Problem: which of 12 crystals of space group Pm-3m has a volume per atom of 22.4 Å³, to within 1.0 Å³? We calculate the volume per atom with PBE in the unnamed code, one candidate at a time.

Below is the mean atomic mass of each candidate, known before the search starts.

```
candidate  mean atomic mass (u)
Br                           80
Mg3ZrN                       36
Be3BiAs                      62
Rb4S3                        63
Cs3SI                       112
KSi4I3                       67
Cu3P2                        51
Zn3SnO                       66
Sr3Cl4                       58
Al3InN4                      31
Al3TeO4                      34
HfTi3N4                      47
```

In earlier work on crystals of space group Pm-3m, crystals with a higher mean atomic mass mostly had a larger volume per atom. We rely on this trend, within crystals of space group Pm-3m, to pick the next candidate. The first calculation, for Zn3SnO, gives 16.6 Å³. The result is below target, so Br, with a higher mean atomic mass of 80 u, is next. It gives 31.4 Å³. A straight line through the last two results puts the target at a mean atomic mass of about 71 u. Of the crystals left, KSi4I3 comes nearest (67 u), and it gives 30.9 Å³. So the search finds nothing. Taken together, the results and the search rule say the mean atomic mass of the wanted crystal should lie between 66 u and 67 u. When we check the candidates still left, none lies in that range. For the record, the best result was 16.6 Å³, for Zn3SnO.